### Which of the crystals of three elements has the required elastic constant C12

Among 12 crystals of three elements, which has an elastic constant C12 of 29.3 GPa, within 4.0 GPa? We calculate the elastic constant C12 for one candidate after another with PET-OMat-S in UPET 0.3.1.

The volume per atom of each candidate is known from earlier calculations and is listed below.

| candidate | structure | volume per atom (Å³) |
|---|---|---|
| GaAu6Si2 | P-62m | 17.25 |
| VCoSi4 | R-3m | 13.96 |
| CaCN2 | R-3m | 14.91 |
| ScTlS2 | R-3m | 23.60 |
| HfVO4 | P-42_1m | 11.49 |
| ScIn3C3 | P-6m2 | 18.30 |
| YTi2N | P6_3/mmc | 16.72 |
| MgHgS2 | I-42d | 24.90 |
| MgZn2Ni | P4/mmm | 14.59 |
| CoCuW2 | P4/mmm | 13.61 |
| Cr2CdS4 | spinel | 19.61 |
| MnPtGe | P6_3/mmc | 15.39 |

The choice is guided by a trend seen in earlier results for crystals of three elements: a larger volume per atom mostly comes with a lower elastic constant C12. For YTi2N, the first candidate, the calculation gives 76.8 GPa. The result exceeds the target. We therefore choose Cr2CdS4, whose volume per atom is larger (19.61 Å³), and obtain 67.6 GPa. The value exceeds the target, so the choice moves to a larger volume per atom. ScTlS2 (23.60 Å³) gives 27.5 GPa. This crystal is the one sought, and the search ends.